Calculations with LDA in Elk 10.4.9 are made, candidate by candidate, to find which of 9 crystals that contain iridium reaches a density of states near the Fermi level of 1.0 states/eV per atom within 0.1 states/eV per atom. Structural relaxation had been carried out separately, with r2SCAN, prior to these calculations. The mean atomic mass is already known for each candidate and is listed below.

| candidate | mean atomic mass (u) |
|---|---|
| AlIr3 (Cu3Au type) | 150.91 |
| TaCo2Ir (P4/mmm) | 122.76 |
| NiIrSi4 (P4/mmm) | 60.54 |
| GaIr3 (Cu3Au type) | 161.60 |
| TiIr (CsCl type) | 120.04 |
| Ni2PtIrSi4 (Pm) | 77.13 |
| InCuAgIr (Pmmm) | 119.61 |
| InIr3 (Cu3Au type) | 172.87 |
| NbCo2Ir (P4/mmm) | 100.75 |

For crystals that contain iridium, earlier results indicate that the density of states near the Fermi level is mostly higher where the mean atomic mass is higher. Candidates are chosen accordingly.

The search starts with InCuAgIr, which gives 0.3 states/eV per atom. As the last value lies below the target, InIr3, with a higher mean atomic mass of 172.87 u, follows. It yields 1.1 states/eV per atom. This is the crystal that was looked for. The search is concluded after two runs.